## Search over pressure for a target minimum direct gap in WTeS (R3m)

The following runs, performed with G0W0@PBEsol in VASP, seek the pressure that brings the minimum direct gap of WTeS (R3m) to 1.639 eV, with a tolerance of 0.007 eV. All structures used here were previously relaxed with PBE+D3(BJ). Calculations are available only at the following settings: 0, 1, 2 and 4 GPa.

The search begins at 0 GPa, where the result is 1.788 eV. At the extreme setting used first, the value was too high. This leaves only the settings on one side to be tried. The run at 1 GPa gives 1.743 eV. A linear estimate based on the last two results places the target near 3.3 GPa. The closest setting that can be used is 4 GPa, and it yields 1.639 eV. With this result inside the tolerance, the search is complete after three runs.